## Screening crystals of two elements by effective hole mass

The question here is which of 11 crystals of two elements has an effective hole mass of 0.686 mₑ, within 0.020 mₑ. The effective hole mass is calculated one candidate at a time with AM05 in Elk 10.4.9. For the relaxation of the crystal structures, PBEsol was used, a different method from the one behind these values.

From previous calculations, the band gap is known for all of the candidates. These values are collected in the table.

```
candidate           band gap (eV)
AlAs (zinc blende)           1.42
TlCl (rock salt)             2.22
BAs (zinc blende)            1.12
ZnSe (P6_3mc)                1.37
CaSe (rock salt)             1.92
HfO2 (fluorite)              3.76
RbH (rock salt)              2.84
ZnS (P6_3mc)                 2.24
NaCl (rock salt)             5.18
TiO2 (fluorite)              1.08
Si3Ge (P3m1)                 0.33
```

Earlier results for crystals of two elements show that those with a larger band gap mostly also have a larger effective hole mass. This was used to guide the choice of candidates.

NaCl is calculated first, with a result of 1.292 mₑ. The result lies above the target, so RbH is tried next, as its band gap is smaller (2.84 eV). It gives 0.838 mₑ. A straight line through the two latest results points to a band gap near 2.06 eV. The remaining candidate closest to this is CaSe (1.92 eV). The calculation yields 0.386 mₑ. A linear estimate points to a band gap of about 2.53 eV. Among the remaining crystals, ZnS is closest (2.24 eV). For it, 0.406 mₑ is found. Taking the results so far together with the rule that guided the search, the crystal we were looking for should have a band gap between 2.24 eV and 2.84 eV. None of the remaining candidates falls in that range, so the search ends here without a match. The closest result was that of RbH, at 0.838 mₑ.